Candidates for a given volume per atom among crystals that contain gadolinium

Among 13 crystals that contain gadolinium, a crystal with a volume per atom of 20.0 Å³, within 0.7 Å³, is sought. Candidates are calculated one after the other with PBEsol in VASP. Each candidate is listed below with its mean atomic mass, which was known beforehand.

| candidate | structure | mean atomic mass (u) |
|---|---|---|
| Gd2SbO2 | I4/mmm | 93.7 |
| Gd2AuSn4 | P-4m2 | 140.9 |
| GdB12 | Fm-3m | 22.1 |
| GdS | zinc blende | 94.7 |
| GdRu3Si2 | P6/mmm | 86.1 |
| Gd2Se2O | Pnma | 97.7 |
| Gd2Ti2O7 | Fd-3m | 47.5 |
| GdPt5 | P6/mmm | 188.8 |
| GdN | WC type | 85.6 |
| GdNiBi | half-Heusler | 141.6 |
| GdAgSeS | I4_1md | 94.0 |
| Gd2PSe | R-3m | 106.1 |
| KGdTe2 | R-3m | 112.9 |

For crystals that contain gadolinium, it is known from earlier results that a higher mean atomic mass mostly goes with a larger volume per atom. Candidates are chosen with this in mind.

A first calculation was made for GdN, giving 14.9 Å³. The value is too low. The search moves to a higher mean atomic mass. For KGdTe2, with 112.9 u, the result is 35.0 Å³. According to a straight line through the last two results, a mean atomic mass of about 92.5 u is needed. The nearest remaining candidate, Gd2SbO2 (93.7 u), gave 19.6 Å³. The target of 20.0 Å³ is met by this crystal, so the search is ended here.